On the biaxial strain in the (001) plane required for a chosen density in RbBr (rock salt)

For RbBr (rock salt), we seek the biaxial strain in the (001) plane that yields a density of 3.370 g/cm³ to within 0.009 g/cm³, by means of PBEsol calculations in Quantum ESPRESSO. The settings considered here are limited to -1, 0, +1 and +2 %.

The search begins at -1 %, where the value is 3.490 g/cm³. The result to date is too high. It is established that stretching a crystal usually lowers its density, so the search continues with 0 %, for which a value of 3.429 g/cm³ is obtained. A linear estimate from the two latest runs gives approximately +1.0 %. Running at the nearest available setting, +1 %, yields 3.369 g/cm³. Agreement with 3.370 g/cm³ is thus achieved within the tolerance, concluding the search after three runs.